The question for this entry: at which strain along [0001] under uniaxial stress does the volume per atom of Si3N4 (P6_3/m) reach 10.459 Å³, within 0.010 Å³? We answer it with r2SCAN calculations in the unnamed code. Runs are possible only at -2, -1, 0, +1 and +2 %.

Our first setting is −2 %. It gives 10.261 Å³. Our last value was too low, and since stretching a crystal usually gives it more volume, we know where to look next. The run at 0 % gives 10.397 Å³. Drawing a straight line through the last two points puts the target near +0.9 %. So we go to +1 %, which gives 10.464 Å³. That is within the tolerance, so the search ends here.